Goal: find which of 8 crystals of space group P6_3/mmc that contain palladium has a maximum atomic spin moment of 2.9 μB, within 0.1 μB. The maximum atomic spin moment is calculated for one candidate at a time with PBEsol in VASP. From earlier calculations, volume per atom for each candidate is as follows.

| candidate | volume per atom (Å³) |
|---|---|
| EuPdSb | 24.0 |
| Ni2Pd | 12.1 |
| NdAl3NiPd | 16.9 |
| Co2Pd | 12.2 |
| CePdAs | 20.5 |
| Fe2Pd | 12.9 |
| CoPd3 | 13.7 |
| NiPd3 | 13.7 |

For crystals of space group P6_3/mmc that contain palladium, earlier calculations found a larger maximum atomic spin moment mostly where the volume per atom is larger. The next candidate is picked on that basis.

The first candidate is CoPd3. Its maximum atomic spin moment comes out as 2.1 μB.

That is below the target, so the next candidate should have a larger volume per atom: NdAl3NiPd, whose volume per atom is 16.9 Å³. It gives 3.0 μB.

The search ends here, with this crystal as the answer.